Among 11 crystals of four elements, one with an effective electron mass of 1.29 mₑ is sought. The tolerance is 0.07 mₑ. Candidates are calculated one after another with r2SCAN+D3(BJ)-ATM in the unnamed plane-wave code. These calculations start from structures relaxed with r2SCAN. The following table gives the band gap of each candidate. The values come from earlier calculations.

| candidate | band gap (eV) |
|---|---|
| GaCd2AgS4 (I-42m) | 1.45 |
| YScSi2O7 (C2) | 5.29 |
| Sc2TaNbO8 (I-4) | 3.88 |
| In2SiGeO7 (Cm) | 3.19 |
| Al2SiGeO7 (Cm) | 4.55 |
| Zn4Cd2Te3S3 (Cm) | 1.01 |
| Si3Ge2SnN8 (Pm) | 3.08 |
| Ga2SiGeO7 (Cm) | 3.57 |
| BeAg2GeS4 (I-4) | 1.96 |
| Ga6Sb4AsP (Cm) | 0.44 |
| SiGe4SnN8 (Pm) | 2.41 |

Among crystals of four elements, a larger band gap mostly goes with a larger effective electron mass. The search uses this to pick candidates.

1. The first candidate is Si3Ge2SnN8. Its effective electron mass comes out as 0.36 mₑ.
2. The result is too low. So the search turns to a larger band gap. The choice is YScSi2O7, at 5.29 eV. Its result is 1.92 mₑ.
3. The last two results define a straight line. It reaches the target at a band gap of about 4.40 eV. Al2SiGeO7 is nearest among those left, at 4.55 eV, and it gives 0.46 mₑ.

The band gap of the wanted crystal is expected between 4.55 eV and 5.29 eV. This follows from the results so far and the rule used in the search. No untried candidate falls between these values. The search closes after three runs. The nearest result is that of YScSi2O7, at 1.92 mₑ.